The aim of this series is to determine at which share of Hf replaced by Nb the volume per atom of ZrHfCN (P3m1) reaches 12.16 Å³, within 0.03 Å³. Calculations with PBE in VASP are used to answer this. Calculations can be carried out only at the following settings: 0, 33.3, 66.7 and 100 %.

The initial run was made at 0 % and produced 12.39 Å³. The first run used the setting at one end of the range, and its value came out too high. That leaves only the settings on one side, so 33.3 % is tried next. It gives 12.18 Å³. The tolerance is met, and the search is accordingly closed.